We searched 15 crystals of space group Cmmm for one with a maximum zone-centre phonon frequency without LO shift of 309 cm⁻¹, within 30 cm⁻¹, computing the maximum zone-centre phonon frequency without LO shift of each candidate in turn with PBEsol in VASP 6.6.1.

For each candidate the volume per atom is already known from earlier calculations:

| candidate | volume per atom (Å³) |
|---|---|
| SiGe3O8 | 9.02 |
| NbGaF8 | 13.07 |
| LaTaO4 | 14.60 |
| ReW | 15.18 |
| Mg6Te5Se | 24.89 |
| GaIn3 | 23.67 |
| ZrHf2TiO8 | 11.92 |
| Ta2O5 | 13.82 |
| TaNbO4 | 11.68 |
| W2MoO9 | 15.02 |
| TiTeO4 | 12.15 |
| NbMn | 14.02 |
| In3Pb | 26.81 |
| ZrSiGe2O8 | 9.84 |
| MgAl3 | 17.52 |

Earlier results for crystals of space group Cmmm show that those with a larger volume per atom mostly have a lower maximum zone-centre phonon frequency without LO shift, which guides the choice among these candidates.

1. We started with TaNbO4, which gives 682 cm⁻¹.
2. This is too high, so we turned to a crystal with a larger volume per atom: MgAl3, whose volume per atom is 17.52 Å³, gives 328 cm⁻¹.

The target, 309 cm⁻¹, is thus matched within the tolerance, and the search ends with this crystal after two runs.